## Finding the biaxial strain in the (001) plane at which LaNbO4 (I4_1/a) reaches a chosen minimum optical phonon frequency

The task is to find the biaxial strain in the (001) plane at which LaNbO4 (I4_1/a) has a minimum optical phonon frequency of 82.1 cm⁻¹, to within 0.9 cm⁻¹, using calculations with PET-MAD-S 1.6+D3(BJ) in UPET 0.3.1. Only 0, +0.5, +1 and +1.5 % are available as settings for the runs, and any answer must be chosen from among them.

The first calculation, at +1.5 %, yields 87.8 cm⁻¹. Since the first run already sat at an end of the range and came out too high, the search can only move the other way. +0.5 % gives 79.9 cm⁻¹.

A straight line through the last two runs reaches the target at about +0.78 %. The nearest available setting is +1 %, and it gives 84.4 cm⁻¹. No available setting meets the target of 82.1 cm⁻¹. It lies between the results for the neighbouring settings +0.5 % and +1 %, yet both miss it by more than the tolerance allows. Of these, +0.5 % comes closest with 79.9 cm⁻¹, while linear interpolation between them places the target at roughly +0.74 %.